I tried to determine the pressure at which GdCoAgB2 (I-4m2) reaches a net spin moment per atom of 1.45 μB, allowing a deviation of 0.01 μB. All runs were done with PBEsol in VASP 6.6.1. I could only run the calculations at 0, 4, 8, 12 and 16 GPa.

For a starting point I chose 0 GPa. This gave 1.55 μB. I began with the extreme setting, but the value it gave was too high. All remaining settings lay on one side of it. With 8 GPa I obtained 1.51 μB. A straight line through the last two runs reaches the target at about 20.0 GPa. The nearest setting I could use was 16 GPa, and it gave 1.45 μB. The result is within the tolerance, which ended the search after three runs.